**Selecting among films that contain selenium by their electron affinity**

We searched 10 films that contain selenium for an electron affinity of 4.812 eV (within 0.020 eV). The electron affinity of each candidate was computed in turn with LDA in Quantum ESPRESSO 7.5.

The mean nearest-neighbour distance of each candidate is known from earlier calculations and is listed below.

| candidate | crystal structure | film | mean nearest-neighbour distance (Å) |
|---|---|---|---|
| MgHgSe2(11-20) | P3m1 | 4.3 Å | 2.50 |
| ZnCdSe2(11-20) | R3m | 4.1 Å | 2.39 |
| Si4SeO7(110) | – | 12 Å, Se at the surface | 1.65 |
| Zn3Cd2Se2S3(11-20) | R3m | 5.9 Å | 2.32 |
| ZnHgTeSe(11-20) | R3m | 8.5 Å | 2.50 |
| Pb5SeS4(100) | I4/mmm | 8.3 Å | 2.73 |
| SnPb4Se5(100) | I4/mmm | 8.5 Å | 2.81 |
| Zn3Hg2Te4Se(010) | Imm2 | 4.3 Å | 2.55 |
| SiSe2O6(010) | P2_1/c | 6.5 Å | 1.75 |
| Pb2TeSe(11-20) | R-3m | 4.4 Å | 2.84 |

In earlier results for films that contain selenium, candidates with a larger mean nearest-neighbour distance mostly had a smaller electron affinity, so we let the mean nearest-neighbour distance steer the search.

The search starts with SnPb4Se5(100), which gives 3.989 eV. The value lies below the target, so we move to SiSe2O6(010), whose smaller mean nearest-neighbour distance of 1.75 Å should help. It gives 4.814 eV. This is within the tolerance of the target value, so this crystal is the one we were looking for, found after two runs.